The question here is which biaxial strain in the (001) plane brings the density of NiS (rock salt) to 5.883 g/cm³ within 0.009 g/cm³. It is answered with PBEsol calculations in GPAW 26.7.0. At settings other than -1, -0.5, 0, +0.5 and +1 %, no runs could be done.

The first run, at 0 %, gives 5.972 g/cm³.

Up to this point the value was too high. It is known that stretching a crystal usually lowers its density, so the search moved to +1 % and obtained 5.887 g/cm³. The run at +1 % gives 5.887 g/cm³, which meets the target of 5.883 g/cm³. In total, two runs were needed.